I searched for the strain along [001] under uniaxial stress at which the mean nearest-neighbour distance of InAs (zinc blende) comes to 2.6592 Å, with a tolerance of 0.0005 Å, running PBE+D3(BJ)+SOC in SIESTA 5.4.2. Runs are only possible at -2, -1, 0, +1 and +2 %, so I'll stick to those.

First I tried 0 %. That gives 2.6638 Å.

The result so far is too high, and stretching a crystal usually moves its atoms apart. That points to -2 %, and the run there gave 2.6595 Å.

That falls inside the tolerance, and the search took two runs in total.